I search 15 crystals of space group C2/m for a minimum direct gap of 4.579 eV, allowing 0.100 eV. One candidate at a time, I compute the minimum direct gap with PBE in Quantum ESPRESSO 7.5.

I start from the mean nearest-neighbour distances found in earlier calculations, listed here for each candidate.

```
candidate   mean nearest-neighbour distance (Å)
Si4Ge                                    2.3763
Pb2SO5                                   1.8065
ScAlCu2O4                                1.8961
Sr2MgB2O6                                1.6723
ZrTiO4                                   1.9803
AgPS3                                    2.1617
Cd2As2O7                                 1.8219
Ta2Zn2O7                                 1.8944
Sc2Al3InN6                               2.1594
Lu4HfSe4O4                               2.3390
YSc2Al3N6                                2.0754
TaAlO4                                   1.8757
Y2ScInN4                                 2.3429
LiPbIO                                   2.1784
BaSn2PbS4                                2.8725
```

Among crystals of space group C2/m, a larger mean nearest-neighbour distance has mostly gone with a smaller minimum direct gap in earlier results, and this guides my choice.

First I calculate BaSn2PbS4: 1.106 eV.

To bring the value up I need a smaller mean nearest-neighbour distance, so I calculate ZrTiO4 (1.9803 Å) and find 2.902 eV.

The value is too low, so the next candidate is Sr2MgB2O6, with a smaller mean nearest-neighbour distance of 1.6723 Å. It yields 4.627 eV.

This crystal is the answer, and I need no further candidates.